We determine the biaxial strain in the (0001) plane at which the density of states near the Fermi level of TiS (NiAs type) reaches 0.607 states/eV per atom to within 0.006 states/eV per atom, using LDA calculations performed with VASP. In the present work, only the settings 0, +0.75, +1.5 and +2.25 % were accessible to calculation.

At 0 %, the first result is 0.565 states/eV per atom. A result that is too low at the outermost setting leaves only one direction open. The subsequent run therefore used +0.75 %, for which the value was 0.605 states/eV per atom. With this result inside the tolerance, the search is complete after two runs in total.